The aim here is to find the biaxial strain in the (010) plane at which Zr2Hf5N7 (C2/m) has a density of 11.45 g/cm³, give or take 0.02 g/cm³. Each run uses PBE in GPAW 26.7.0. For this, the options are -1, 0, +1 and +2 %, with nothing outside that list.

We start at 0 %, which gives 11.74 g/cm³. The value so far is too high. Since stretching a crystal usually lowers its density, the next run uses +2 %, which gives 11.44 g/cm³.

That falls within tolerance, which finishes the search in two runs. By interpolation, the setting for exactly 11.45 g/cm³ would be about +1.93 %.